### The formation energy of crystals of four elements and the search for a target value

Using MACE-MPA-0 in MACE 0.3.16, we calculate the formation energy of 9 crystals of four elements one by one until a value of -1.504 eV/atom, within 0.060 eV/atom, is found.

The table below lists the mean nearest-neighbour distance of each candidate, as known from earlier calculations.

```
candidate            mean nearest-neighbour distance (Å)
Sr2AgSbO6 (I4/m)                                   2.151
Ni3PdSiGe (Pmma)                                   2.391
TiSnS2O2 (Cmmm)                                    2.204
Zn2AlCuTe4 (I-42m)                                 2.643
SrCaZn5Ni5 (Cmm2)                                  2.570
ZrHfVN3 (I4mm)                                     2.166
InBSbAs (R3m)                                      2.275
Lu2TaNbO8 (P2)                                     1.980
La2Mn3Ir3Ge4 (P2/m)                                2.636
```

Earlier results for crystals of four elements show that those with a larger mean nearest-neighbour distance mostly have a higher formation energy. We use this to guide the choice among the candidates. The first candidate is Ni3PdSiGe. Its formation energy is -0.387 eV/atom. Since the value is too high, we choose Sr2AgSbO6, which has a smaller mean nearest-neighbour distance of 2.151 Å. The calculation yields -1.854 eV/atom. Drawing a straight line through the last two results, we expect the target near a mean nearest-neighbour distance of 2.208 Å. The closest remaining candidate is TiSnS2O2 (2.204 Å), which yields -1.385 eV/atom. A linear estimate based on the last two points places the target at a mean nearest-neighbour distance of roughly 2.191 Å. We therefore calculate ZrHfVN3, whose mean nearest-neighbour distance of 2.166 Å is closest, and obtain -1.503 eV/atom. With this value inside the tolerance, the search is complete after four runs, and this crystal is the one sought.